The question is which biaxial strain in the (001) plane brings the minimum direct gap of Ge2CO6 (C2) to 3.941 eV, within 0.007 eV. Each run uses PBE+D3(BJ) in GPAW. Structures were relaxed beforehand with PBEsol. Runs can be made at -1.6, -0.8, 0, +0.8 and +1.6 % and at no other settings.

The first run, at 0 %, gives 3.879 eV. Too low so far. With a single run the direction is unknown, so -1.6 % is tried next: 3.954 eV. The results at -1.6 % and 0 % bracket the target. At -0.8 %, between them, the result is 3.920 eV. Neither -1.6 % nor -0.8 % gives a result within tolerance of the target, 3.941 eV, although the target lies between their results. The nearer one is -1.6 % (3.954 eV). By a straight line between the two, the target would be reached at about -1.29 %.